### Locating a wanted net spin moment per atom among crystals of space group P4/mmm

This section seeks, among 11 crystals of space group P4/mmm, a crystal whose net spin moment per atom equals 0.692 μB to within 0.070 μB, with each candidate calculated in turn using PBEsol as implemented in FLEUR. Earlier calculations have already provided the density of states near the Fermi level for every candidate, and these values are collected below.

```
candidate    DOS within 0.2 eV of the Fermi level (states/eV per atom)
Sr2TiRuO6                                                        0.345
MnFeNi5Pd                                                        0.756
Co2Ag                                                            1.742
Ni3Pd                                                            1.581
DyIn5Rh                                                          2.445
Fe5Co2Ni2Pd                                                      1.104
TaCrC2                                                           0.619
Sc2GaCo                                                          0.527
Ho2ZnPd                                                          8.645
Ti2Al5Co                                                         0.598
VCo4Ru5                                                          1.350
```

Among crystals of space group P4/mmm, a higher density of states near the Fermi level has mostly gone together with a larger net spin moment per atom in earlier results, which provides a guide for the search.

For the first candidate, TaCrC2, the result is 0.487 μB.

Because the value is below the target, VCo4Ru5 is tried next, since its density of states near the Fermi level of 1.350 states/eV per atom is higher. It returns 0.679 μB.

This crystal is therefore the one that was sought, and the search ends here.